## Target density for Si7Ge (P-4m2): scan of biaxial strain in the (001) plane

Sought: the biaxial strain in the (001) plane at which Si7Ge (P-4m2) has a density of 2.716 g/cm³, within 0.005 g/cm³. Calculations with revPBE in VASP 6.6.1. Calculations can be run at -3, -2, -1 and 0 % and at no other settings.

Run 1 at 0 %: 2.648 g/cm³. The value so far is too low. Since stretching a crystal usually lowers its density, the next setting is -1 %, which gives 2.683 g/cm³. By a straight line through the last two runs, the target lies at about -1.9 %. Run at -2 %, the nearest available: 2.719 g/cm³. That matches 2.716 g/cm³ within tolerance, and the search stops here, after three runs.